This part of the work searches over thickness of a film with (001) faces for MgO (rock salt) until its electron affinity matches 1.96 eV to within 0.02 eV, using PBE+D3(BJ) calculations in Quantum ESPRESSO 7.5. Before these calculations, we relaxed all structures with PBE. For now, the set of settings we can run is limited to 4.2, 8.5, 12.7 and 17 Å.

The first run, at 8.5 Å, gives 1.70 eV. This falls short of the target, and a single run gives no direction, so we added a run at 4.2 Å. The result is 1.96 eV. This is close enough to the target of 1.96 eV, and we stop after two runs.